# Finding the biaxial strain in the (111) plane that gives Si (diamond) a wanted volume per atom

Using rev-vdW-DF2 in CP2K 2026.2, the volume per atom of Si (diamond) is calculated at several values of the biaxial strain in the (111) plane until it comes to 20.9 Å³, within 0.1 Å³. The available settings are 0, +1.5, +3 and +4.5 %. Runs at other values are not possible.

We start at 0 % and obtain 20.3 Å³. So far the result is too low. From physics we know that stretching a crystal usually gives it more volume. Following that, the next run is at +3 %, which gives 21.3 Å³. A linear estimate through the two latest runs points to about +1.8 %. Taking the nearest setting, +1.5 %, we obtain 20.8 Å³. That is close enough to the target 20.9 Å³, and the search ends after three runs.